Goal: find which of 16 films with (111) faces has an ionisation energy of 4.4 eV, within 0.1 eV. The ionisation energy is calculated for one candidate at a time with PBEsol in GPAW 26.7.0.

Each candidate and its band gap, computed earlier:

| candidate | crystal structure | film | band gap (eV) |
|---|---|---|---|
| Na2O(111) | antifluorite | 19.2 Å | 1.7 |
| Cs2HfCl6(111) | Fm-3m | 17.8 Å | 4.1 |
| Ag2O(111) | Pn-3m | 8.1 Å | 0.6 |
| Cs2GeCl6(111) | Fm-3m | 17.7 Å | 2.2 |
| Si4Br(111) | – | 13 Å, H-capped, Br at the surface | 0.7 |
| PbF2(111) | fluorite | 3.4 Å | 3.4 |
| Cs2TeI6(111) | Fm-3m | 20.1 Å | 1.3 |
| SrF2(111) | fluorite | 16.6 Å | 6.5 |
| Ca2OsH6(111) | Fm-3m | 16.5 Å | 2.7 |
| Cu2O(111) | Pn-3m | 7.4 Å | 0.6 |
| CaBrCl(111) | – | 8 Å, Br at the surface | 4.9 |
| SrCl2(111) | fluorite | 16.0 Å | 5.2 |
| Mg2OsH6(111) | Fm-3m | 15.3 Å | 3.2 |
| Si(111) | diamond | 12.5 Å, H-capped | 0.9 |
| Ge(111) | diamond | 16.4 Å, H-capped | 0.3 |
| Rb2SnCl6(111) | Fm-3m | 11.7 Å | 2.7 |

Guide for the choice: in earlier results for films with (111) faces, band gap and ionisation energy mostly rise together, a larger band gap with a higher ionisation energy.

Starting with Cs2HfCl6(111): 6.8 eV. That is too high, so the next candidate should have a smaller band gap: Si4Br(111), with 0.7 eV, which gives 5.3 eV. The value lies above the target. A smaller band gap is called for, and Ge(111), at 0.3 eV, gives 4.4 eV. Found after three runs: this crystal is within the tolerance of the target value.